Worked example: which of the crystals of space group P3m1 has the wanted minimum direct gap

We are given 15 crystals of space group P3m1. We look for one whose minimum direct gap equals 2.76 eV to within 0.10 eV. Each candidate is calculated separately with r2SCAN0 in VASP 6.6.1. All crystal structures had been optimized with r2SCAN before the calculations. We already have the mean atomic mass for each crystal. It is shown in the table.

| candidate | mean atomic mass (u) |
|---|---|
| Al6Sb2AsP3 | 48 |
| MgZn2O3 | 34 |
| YAlBN3 | 28 |
| AlGa2As3 | 65 |
| Ga5InN6 | 46 |
| In2BN3 | 47 |
| MgHg2O3 | 79 |
| ZrSiC2 | 36 |
| Al3In3PN5 | 44 |
| ZnHg3Se2S2 | 111 |
| ScAlBN3 | 21 |
| AlB2PN2 | 18 |
| Ga5InP6 | 54 |
| MgCd2O3 | 50 |
| InB2PN2 | 33 |

Earlier results for crystals of space group P3m1 show a trend. Those with a higher mean atomic mass mostly have a smaller minimum direct gap. We use this to guide the choice. The first candidate is MgHg2O3. Its minimum direct gap comes out as 0.96 eV. We are below the target. We therefore move to a lower mean atomic mass. The candidate Al3In3PN5 has 44 u and gives 0.59 eV. This is unexpected. The result for Al3In3PN5 is further from the target, although its mean atomic mass pointed the other way. Other factors besides the mean atomic mass must matter. We carry on. We are below the target. We therefore move to a lower mean atomic mass. The candidate AlB2PN2 has 18 u and gives 3.30 eV. A straight line through the last two results puts the target at a mean atomic mass of about 23 u. Of the remaining crystals, ScAlBN3 comes nearest, with 21 u. It gives 5.12 eV. For ScAlBN3, the value went the wrong way. So the mean atomic mass does not fully determine the outcome. The search goes on. We are above the target. We therefore move to a higher mean atomic mass. The candidate ZrSiC2 has 36 u and gives 2.84 eV. This lies within the tolerance. The search therefore stops at this crystal.